# Si (P6_3/mmc): setting the band gap through the choice of thickness of a hydrogen-capped film with (10-10) faces

I searched for the thickness of a hydrogen-capped film with (10-10) faces that gives Si (P6_3/mmc) a band gap of 0.91 eV, accepting a deviation of 0.02 eV. All runs used BLYP with VASP 6.6.1. These values refer to structures relaxed beforehand with PBEsol. Please keep in mind that only 6.6, 10, 13.3 and 16.6 Å can be computed. Intermediate settings are not accessible.

At 16.6 Å, the calculation gives 0.84 eV.

With the first run at the end of the available range giving a value that is too low, all remaining settings lie on one side of it. Of these, 10 Å is tried next and gives 1.02 eV.

Between 10 Å and 16.6 Å the target is crossed, so I chose 13.3 Å within that interval. The result was 0.90 eV.

With the result inside the tolerance, the search stops at this point.